## Identification of a crystal with a prescribed effective hole mass among crystals that contain tantalum

Calculations with PBEsol in VASP 6.6.1 are performed on one candidate at a time to find which of 12 crystals that contain tantalum has an effective hole mass of 1.83 mₑ, within 0.05 mₑ.

The following table lists the candidates together with their minimum direct gap, taken from earlier calculations.

| candidate | minimum direct gap (eV) |
|---|---|
| Ba2ScTaO6 (Fm-3m) | 3.018 |
| TaNbCu6Se8 (P-42m) | 1.647 |
| YTaNbAlO8 (P2) | 3.565 |
| LaTaS2O2 (R-3m) | 0.637 |
| Y2TaNbO8 (Immm) | 2.430 |
| LaTaSn2O6 (Pmm2) | 1.237 |
| Ta2Zn2O7 (Fd-3m) | 1.888 |
| TaCoSn (half-Heusler) | 1.482 |
| TaNb2AsO10 (P4mm) | 0.926 |
| Li2TaVO6 (R-3) | 1.560 |
| LaTaSn2O6 (Fm-3m) | 1.175 |
| Li2TaVO6 (R3) | 2.473 |

The choice of candidates was guided by earlier results for crystals that contain tantalum, according to which those with a larger minimum direct gap mostly show a larger effective hole mass. The first crystal examined is TaNb2AsO10, and its effective hole mass is 1.41 mₑ. The value is too low, and Li2TaVO6 (R-3), having a larger minimum direct gap of 1.560 eV, is therefore examined. It gives 1.83 mₑ. This crystal meets the target within the tolerance and is thus the one being looked for.